**How the share of S replaced by Se changes the Poisson's ratio of PtS (rock salt)**

Here is our question. At which share of S replaced by Se does the Poisson's ratio of PtS (rock salt) reach 0.3795, within 0.0006? We answer it with r2SCAN calculations in VASP 6.6.1. Only the following settings can be chosen for a run: 0, 25, 50, 75 and 100 %.

The first run is at 100 %. It gives 0.3772. A result that is too low at the outermost setting leaves only one direction open. The subsequent run therefore used 50 %, for which the value was 0.3822. The last two runs define a straight line. That line hits the target near 77 %. We run at 75 %, the nearest setting, and obtain 0.3799. This result is within the tolerance. No more runs are needed.